Search among crystals of space group F-43m for a given maximum zone-centre phonon frequency without LO shift

Aim: find which of 9 crystals of space group F-43m has a maximum zone-centre phonon frequency without LO shift of 332.7 cm⁻¹, within 5.0 cm⁻¹. The maximum zone-centre phonon frequency without LO shift is calculated with LDA in GPAW 26.7.0, one candidate at a time.

Table: bulk modulus for each candidate, from earlier calculations.

```
candidate  bulk modulus (GPa)
TaNbRuW                275.27
Fe2CoGe                249.28
LiMgAgSn                65.97
TaNbW2                 269.17
TiSiO4                 122.13
LiZnPtSn               118.39
TaW2Mo                 296.65
TiTaRuW                260.63
LiMgRhSn               105.49
```

Guide for the search: in earlier results for crystals of space group F-43m, the maximum zone-centre phonon frequency without LO shift is mostly lower where the bulk modulus is higher.

The search starts with TiTaRuW. Result: 292.7 cm⁻¹.

Below the target. Next candidate: Fe2CoGe, with a lower bulk modulus of 249.28 GPa. Result: 271.3 cm⁻¹.

This step went away from the target, although the rule of thumb said otherwise. So the bulk modulus does not explain everything. Fe2CoGe is set aside, and the search continues. Since the value is too low, the next candidate should have a lower bulk modulus. LiZnPtSn (118.39 GPa) is chosen and gives 334.8 cm⁻¹.

This crystal meets the target. The search is complete.